## Matching a wanted band gap across crystals of space group R3m

Target: a band gap of 1.438 eV within 0.100 eV, among 11 crystals of space group R3m. Each candidate is calculated in turn with PBE0 in the unnamed plane-wave code. Crystal structures relaxed with PBE before these calculations. The candidates with their known mean atomic mass:

```
candidate,mean atomic mass (u)
Ga4SbAsP2,67.19
Ga5As2P3,59.14
Al2Ga3P5,41.80
Al2Ga3As5,63.77
SiSn,73.40
Al2Ga3Sb5,87.19
AlInCdO4,45.46
MgZn4S5,44.61
InAlSb2,96.33
Ga2In2Sb3P,95.67
SiC,20.05
```

For crystals of space group R3m, earlier results link a higher mean atomic mass mostly to a smaller band gap. The choice of candidates follows this.

Candidate 1 is MgZn4S5, with a band gap of 4.031 eV.

Above the target, so a higher mean atomic mass is tried next. InAlSb2, at 96.33 u, gives 1.435 eV.

Close enough to 1.438 eV, so this is the crystal sought.